## Target density of SrCaAl2O6 (P4/mmm): scan over pressure

This search looked for the pressure at which SrCaAl2O6 (P4/mmm) had a density of 4.30 g/cm³, within 0.01 g/cm³. All runs used PBE in VASP 6.6.1. The available settings were 0, 3, 6 and 9 GPa, and no runs were made at other values.

A first run was made at 6 GPa. It gave 4.37 g/cm³.

The result was too high, and it is known that pressure raises the density. The search therefore moved to 3 GPa, which gave 4.30 g/cm³.

This result, 4.30 g/cm³ at 3 GPa, met the target, and the search was complete after two runs.